Control of the lattice parameter a of CsBr (rock salt) by pressure

The target is a lattice parameter a of 6.8213 Å ± 0.0200 Å for CsBr (rock salt). The required pressure is found from PBEsol runs in ABINIT. Calculations are available only at 0, 1, 2 and 3 GPa.

The run at 0 GPa returns 7.1914 Å. The current value is too high, and pressure usually shortens the lattice parameters. The search therefore moves to 2 GPa, with 6.9173 Å. A linear estimate from the last two runs points to about 2.7 GPa. We run the nearest setting, 3 GPa, and obtain 6.8244 Å. With this result within tolerance, the search for 6.8213 Å ends.